Among 12 crystals that contain silicon, we look for one with a shear modulus of 36.55 GPa, to within 2.00 GPa. Each candidate is calculated in turn, with PET-OMAD-S in UPET. Here is the volume per atom for each candidate, taken from earlier calculations.

```json
[
  {"candidate": "Pd6SiGe2", "structure": "P-6", "volume per atom (Å³)": 14.489},
  {"candidate": "Si5Ge2C", "structure": "P-42m", "volume per atom (Å³)": 17.654},
  {"candidate": "Ti2NbVSi8", "structure": "Amm2", "volume per atom (Å³)": 13.813},
  {"candidate": "ScVSiGe", "structure": "P2_1", "volume per atom (Å³)": 15.547},
  {"candidate": "Si9C", "structure": "Imm2", "volume per atom (Å³)": 17.643},
  {"candidate": "La3Si2N3O4", "structure": "I-4m2", "volume per atom (Å³)": 11.853},
  {"candidate": "ZrPd2Si2", "structure": "I4/mmm", "volume per atom (Å³)": 15.472},
  {"candidate": "Na2Zn2SiSe", "structure": "P4mm", "volume per atom (Å³)": 20.392},
  {"candidate": "VWSi2", "structure": "Pmm2", "volume per atom (Å³)": 13.743},
  {"candidate": "ZrHf3Si4Se2S2", "structure": "I4mm", "volume per atom (Å³)": 17.014},
  {"candidate": "BaSrSi4", "structure": "I-4m2", "volume per atom (Å³)": 23.410},
  {"candidate": "Si2P2O", "structure": "Cmc2_1", "volume per atom (Å³)": 18.154}
]
```

Earlier results give a guide for crystals that contain silicon: when the volume per atom is larger, the shear modulus is mostly lower.

Starting with Pd6SiGe2, we get 45.32 GPa.

Too high, so we move to a larger volume per atom and try ScVSiGe (15.547 Å³), which gives 73.14 GPa.

For ScVSiGe, the value went the wrong way despite the rule of thumb. Clearly the volume per atom does not decide everything, and the search continues. Since the result is above the target, we pick Na2Zn2SiSe, with a larger volume per atom of 20.392 Å³. Result: 11.74 GPa.

Going by a straight line through the last two points, a volume per atom of about 18.434 Å³ should hit the target. The nearest candidate left is Si2P2O (18.154 Å³), giving 36.32 GPa.

That matches 36.55 GPa within the tolerance, so this crystal is our answer.